To determine the pressure that gives TaC (rock salt) a phonon-limited resistivity at 300 K of 15.0 μΩ cm (within 0.2 μΩ cm), I performed calculations with PBEsol in the unnamed code. Calculations are available only at the following settings: 0, 4, 8, 12 and 16 GPa.

The run at 4 GPa, with which I began, gives 14.1 μΩ cm. The value is below the target, and a single run does not show which way to go. A second calculation at 12 GPa gives 12.6 μΩ cm. The straight line through the previous two results meets the target near -0.8 GPa. I chose 0 GPa as the closest setting and obtained 15.0 μΩ cm. The search ends at 0 GPa with 15.0 μΩ cm, within tolerance of the target, after three runs.